At what biaxial strain in the (0001) plane does ZrWC2 (P-6m2) reach a density of 10.599 g/cm³, to within 0.030 g/cm³? I run revPBE calculations in GPAW 26.7.0 to answer that. The available runs cover -2, -1, 0, +1 and +2 %, with nothing in between.

The first run, at 0 %, gives 10.420 g/cm³. So far the value comes out too low. I choose −1 % next because stretching a crystal usually lowers its density, and it gives 10.595 g/cm³. That is within the tolerance, and the search stops here.